I searched 11 crystals of space group Pa-3 for a bulk modulus of 211.1 GPa, allowing 9.0 GPa either way, calculating one candidate at a time with r2SCAN in the unnamed plane-wave code.

The table below lists the mean nearest-neighbour distance of each candidate, taken from earlier calculations.

| candidate | mean nearest-neighbour distance (Å) |
|---|---|
| RuO2 | 1.981 |
| MoP2 | 2.297 |
| TaO2 | 2.062 |
| NbO2 | 2.065 |
| IrO2 | 1.997 |
| PtSe2 | 2.548 |
| HfO2 | 2.106 |
| AlAs | 2.409 |
| FeS2 | 2.188 |
| RuS2 | 2.245 |
| PtTe2 | 2.738 |

Among crystals of space group Pa-3, the earlier calculations mostly pair a larger mean nearest-neighbour distance with a lower bulk modulus. I applied this rule only to crystals of space group Pa-3 when choosing the next candidate.

I started with IrO2, whose bulk modulus came out as 326.6 GPa. Since the result was too high, the next candidate needed a larger mean nearest-neighbour distance. I chose MoP2, with 2.297 Å, and got 119.5 GPa. The last two results place the target at a mean nearest-neighbour distance of about 2.164 Å on a straight line. Nearest among the remaining crystals is FeS2 (2.188 Å), which gave 155.7 GPa. Since the result was too low, the next candidate needed a smaller mean nearest-neighbour distance. I chose TaO2, with 2.062 Å, and got 291.1 GPa. A straight line through the last two results puts the target at a mean nearest-neighbour distance of about 2.136 Å. Of the candidates left, HfO2 comes nearest with 2.106 Å, and it gave 256.1 GPa. After five runs, I stopped the search without a match. Judging from the results so far and the rule that guided the search, the wanted crystal should have a mean nearest-neighbour distance between 2.106 Å and 2.188 Å, but none of the untried candidates lies in that range. The closest result was that of HfO2, at 256.1 GPa.